Among 13 crystals of three elements, we seek one whose maximum zone-centre phonon frequency without LO shift is 625.8 cm⁻¹, to within 20.0 cm⁻¹. Each candidate is calculated in turn with PET-OMat-S, using UPET 0.3.1.

Earlier calculations provide the bulk modulus for every candidate. These values are collected below.

```
candidate  structure  bulk modulus (GPa)
Ti5CN4          Immm               267.0
Pt6Si2Ge         P-6               192.7
Ni2BiBr        P-4m2                53.3
Li2AgP      P6_3/mmc                55.1
Sc3Ga5N8        P3m1               149.3
Al3NiCu2       P-3m1               133.2
La3ScAg4       Im-3m                54.2
VFe5Co4       P4/mmm               174.2
Mg3PCl3        Pm-3m                54.2
CoNi2Cu         P4mm               183.5
W2MoSi6         Fmmm               210.7
La6AlSn       P4/mmm                38.8
HgPd2Se3       P-3m1                44.2
```

Since earlier results for crystals of three elements show that a higher bulk modulus mostly accompanies a higher maximum zone-centre phonon frequency without LO shift, we let the bulk modulus guide the choice.

We begin with Al3NiCu2, for which the calculation gives 322.2 cm⁻¹.

The value lies below the target, which points to a crystal with a higher bulk modulus. For Ti5CN4, with 267.0 GPa, the result is 636.0 cm⁻¹.

This meets the requirement, and the search is complete after two runs.